The question here is which of 12 crystals of space group R-3m has an entropy at 298 K of 22.98 J/(K·mol of atoms), within 1.00 J/(K·mol of atoms). The entropy at 298 K is calculated for one candidate at a time with PET-OMAD-S in UPET. Earlier calculations already provide the volume per atom for every candidate, and these values are collected in the following table.

```
candidate  volume per atom (Å³)
NaLaS2                    25.00
GaAlN2                     8.85
Ba2BrN                    28.46
GaInO2                    12.75
InAlN2                    10.38
RbScS2                    23.49
SiGe                      21.23
GaCuO2                    10.91
Lu2ZrB6                   10.44
V2MoB6                     8.00
CaHgO2                    16.97
Bi4S3                     27.35
```

Among crystals of space group R-3m, earlier results show that those with a larger volume per atom mostly have a higher entropy at 298 K. This guides the choice of the next candidate.

For RbScS2, the first crystal calculated, the entropy at 298 K is 31.93 J/(K·mol of atoms). With the last result too high, CaHgO2 is chosen next for its smaller volume per atom of 16.97 Å³. Its calculation gives 26.82 J/(K·mol of atoms). A straight line through the last two results puts the target at a volume per atom of about 12.07 Å³. Of the remaining candidates, GaInO2 comes closest with 12.75 Å³, and it gives 22.99 J/(K·mol of atoms). This crystal satisfies the target within the tolerance, which ends the search after three runs.